A wanted elastic constant C11 sought among crystals of space group P4/mmm that contain nitrogen

Which of 14 crystals of space group P4/mmm that contain nitrogen has an elastic constant C11 of 442 GPa, within 7 GPa, is determined with SevenNet-l3i5 in SevenNet, the elastic constant C11 being calculated for one candidate at a time. For each candidate, the formation energy from earlier calculations is shown in the table.

```
candidate  formation energy (eV/atom)
HfV3N4                         -1.158
TaNbN2                         -0.887
HfNbCN                         -1.164
MnCu3N                          0.052
Cr2CN                          -0.213
VCrN2                          -0.745
HfVN2                          -1.368
TiVCN                          -1.032
Cr2FeRuN                       -0.153
ScGaN2                         -0.962
Ti2CN                          -1.385
TiMoN2                         -0.952
Cr6PdRuN2                      -0.282
Cu6PdRuN2                       0.330
```

The choice is guided by earlier results for crystals of space group P4/mmm that contain nitrogen, in which those with a higher formation energy mostly have a lower elastic constant C11.

1. An elastic constant C11 of 339 GPa is obtained for the first candidate, VCrN2.
2. This is too low, so a crystal with a lower formation energy is taken next: Ti2CN, with -1.385 eV/atom. It gives 463 GPa.
3. A formation energy of about -1.277 eV/atom is estimated for the target by a straight line through the last two points. HfVN2, with -1.368 eV/atom, comes nearest and yields 412 GPa.

From the results so far and the rule that guided the search, the wanted crystal is expected to have a formation energy between -1.385 eV/atom and -1.368 eV/atom. No untried candidate falls in this range, so the search is ended here. The closest result was obtained for Ti2CN, with 463 GPa.